One candidate at a time, the minimum direct gap is calculated with vdW-DF-C09 in SIESTA until one of 13 crystals of space group Cm gives 1.24 eV within 0.08 eV. Known mean nearest-neighbour distance per candidate, taken from previous calculations:

```
candidate	mean nearest-neighbour distance (Å)
MgZnCd2Te4	2.738
Ga7InAs3P5	2.406
Cd4HgTe5	2.799
Cd4HgS5	2.516
GaB3PN3	1.567
WMoTe2S2	2.529
Mg2SeS	2.507
Zn2CdO3	2.004
HfAlGaMoO8	1.863
YGa5N6	1.977
Ba2SrTi3O9	2.080
Cd4HgSe5	2.628
GeSnBi4Te8	3.046
```

Among crystals of space group Cm, those with a larger mean nearest-neighbour distance have mostly had a smaller minimum direct gap in earlier results. The choice follows this trend.

1. For Zn2CdO3, calculated first, the result is 0.29 eV.
2. Since the value is below the target, GaB3PN3 follows, with its smaller mean nearest-neighbour distance of 1.567 Å. It gives 1.24 eV.

This crystal is the one sought. Search complete.